### Dependence of the band gap of H10C14SNO (P2_1/c) on the pressure

At what pressure does the band gap of H10C14SNO (P2_1/c) come to 1.202 eV, within 0.005 eV? To find out, calculations were run with r2SCAN+rVV10 in VASP. All structures had first been relaxed using r2SCAN+D3(BJ), and these calculations start from the relaxed geometries. Calculations are available only at the settings 0, 0.5, 1, 1.5 and 2 GPa.

The search begins at 0 GPa, where the result is 1.295 eV.
First run: extreme setting, value too high. Only the settings on one side remain, so 1 GPa comes next. Result: 1.246 eV.
From the last two runs, a linear estimate puts the target at roughly 1.90 GPa. At 2 GPa, the nearest setting available, the result is 1.199 eV.
This is close enough to the target of 1.202 eV, and the search stops.